Target: an effective electron mass of 0.428 mₑ, within 0.020 mₑ. Candidates: 8 crystals of space group Imm2. Each is calculated with PBE in CP2K 2026.2, one at a time. Structures were taken from an earlier relaxation with r2SCAN. The minimum direct gap of each candidate is known from earlier calculations:

| candidate | minimum direct gap (eV) |
|---|---|
| SrSn6N8 | 1.8 |
| MgSc2HfO6 | 3.0 |
| SrSi6N8 | 3.7 |
| MgSc2PbO6 | 0.7 |
| NaLaZr2O6 | 3.8 |
| Zr2SiGeO8 | 2.4 |
| MgSc2SnO6 | 1.6 |
| SiGeSn2O8 | 1.8 |

Earlier results for crystals of space group Imm2 show that those with a larger minimum direct gap mostly have a larger effective electron mass. This guides the choice.

MgSc2HfO6 is calculated first. The effective electron mass is 0.928 mₑ. To bring the value down, a crystal with a smaller minimum direct gap is chosen. This is SrSn6N8 (1.8 eV), which gives 0.472 mₑ. The linear estimate for the minimum direct gap is about 1.7 eV. MgSc2SnO6 comes closest among the remaining candidates, at 1.6 eV. Result: 0.420 mₑ. That is within the tolerance, so this crystal is the one sought. The search took three runs.